# Finding the share of Cl replaced by Br that gives AuCl (I4_1/amd) a chosen maximum zone-centre vibration frequency

The aim is to find the share of Cl replaced by Br at which the maximum zone-centre vibration frequency of AuCl (I4_1/amd) reaches 239 cm⁻¹, within 4 cm⁻¹. Calculations with PBE+D3(BJ) in VASP 6.6.1 answer this. Each calculation must use one of the settings 0, 25, 50, 75 and 100 %. Settings outside this list are not available.

A first calculation is made at 25 %. It yields 319 cm⁻¹. The result lies above the target. To find the direction, a second run follows at 50 %, giving 304 cm⁻¹. The target has not yet been reached in this direction. Continuing to 75 % gives 298 cm⁻¹. The change was in the right direction but insufficient. The search continues at 100 %, which yields 237 cm⁻¹. This value is within the tolerance. The search ends after four runs. Interpolation between the calculated points gives about 99.2 % for exactly 239 cm⁻¹.

For reference, the following table gathers the runs in their original order.

| share replaced (%) | max. vibration at Γ (cm⁻¹) |
|---|---|
| 25 | 319 |
| 50 | 304 |
| 75 | 298 |
| 100 | 237 |